Searching crystals of two elements for a wanted effective hole mass

The question was which of these 11 crystals of two elements has an effective hole mass of 0.39 mₑ, give or take 0.03 mₑ. I ran the candidates one by one with PBE+D4 in CP2K. Below is what earlier calculations give for the band gap of each candidate.

| candidate | structure | band gap (eV) |
|---|---|---|
| Li2S | antifluorite | 3.37 |
| GaAs | zinc blende | 0.37 |
| GaP | R-3m | 0.83 |
| CsH | rock salt | 2.28 |
| BAs | zinc blende | 1.23 |
| RbH | rock salt | 2.91 |
| Al2O3 | R3m | 4.17 |
| CdSe5 | Pmn2_1 | 0.33 |
| Li2Te | antifluorite | 2.42 |
| Al2Se3 | R3 | 1.09 |
| SeS2 | C2 | 1.20 |

For crystals of two elements, earlier results show a clear trend. A larger band gap usually means a larger effective hole mass. So I picked candidates with that in mind.

CsH came first, with a result of 0.67 mₑ. That is too high, so I picked a crystal with a smaller band gap: SeS2, at 1.20 eV. It gave 0.40 mₑ. This one fits, so I stopped here.